This search looked for the strain along [001] under uniaxial stress at which CaF2 (fluorite) had a volume per atom of 13.368 Å³, within 0.007 Å³. All runs used PBEsol in VASP. Runs could be carried out only at 0, +0.5, +1 and +1.5 %.

A first run was made at +1.5 %. It gave 13.427 Å³. Because stretching a crystal usually gives it more volume, a value that was too high pointed towards +0.5 %. The run at +0.5 % gave 13.354 Å³. Because the runs at +0.5 % and +1.5 % lay on either side of the target, the calculation was repeated at +1 %, between them, giving 13.390 Å³. The results for +0.5 % and +1 % lay on opposite sides of 13.368 Å³, and these two settings are next to each other in the list, so no further setting was left to try. Neither result was within the tolerance. The closest was +0.5 %, giving 13.354 Å³, and a straight-line estimate between them came to about +0.69 %.